Task: find the biaxial strain in the (001) plane at which the strain normal to the plane of Al5GaAs2P4 (Cm) reaches 0.99 %, within 0.20 %. Calculations with PET-OMAD-S+D3(BJ) in UPET answer this. The available settings are limited to -2, -1, +1 and +2 %. No other values can be run.

The first run, at +1 %, gives -0.91 %. A crystal that is stretched in a plane usually gets thinner across it. As the value is too low, -1 % is the next setting to try. It gives 0.88 %. With this result inside the tolerance, the search ends. It took two runs.